Search among crystals of space group Pm that contain nitrogen by band gap

Calculations with LDA in FLEUR MaX-R8.1 are made, candidate by candidate, to find which of 11 crystals of space group Pm that contain nitrogen reaches a band gap of 1.73 eV within 0.07 eV. The calculations were performed on structures relaxed in advance with PBEsol. For every candidate, the mean atomic mass is available in advance, as listed here.

| candidate | mean atomic mass (u) |
|---|---|
| TaNb2VC2N2 | 58.72 |
| GaAlN2 | 31.18 |
| ZrHf3C2N2 | 84.84 |
| NbVCN | 42.47 |
| Y3Sc6GaN10 | 37.31 |
| La4HN3F2 | 63.67 |
| YSc6Ga3N10 | 35.39 |
| Al2GaInN4 | 36.82 |
| ScGaInN3 | 45.25 |
| ZrHf4TiN4 | 90.91 |
| YAlGa2N4 | 38.92 |

Among crystals of space group Pm that contain nitrogen, a higher mean atomic mass has mostly gone with a smaller band gap in earlier results. The choice of candidate is guided by this. Calculation of the first candidate, ZrHf3C2N2, yields 0.00 eV. A lower mean atomic mass is sought because the last value is too low. The candidate YSc6Ga3N10 (35.39 u) is taken and gives 0.76 eV. With the result too low, GaAlN2 is calculated next, as its mean atomic mass of 31.18 u is lower. The value obtained is 1.67 eV. The target of 1.73 eV is met, so this is the crystal that was looked for.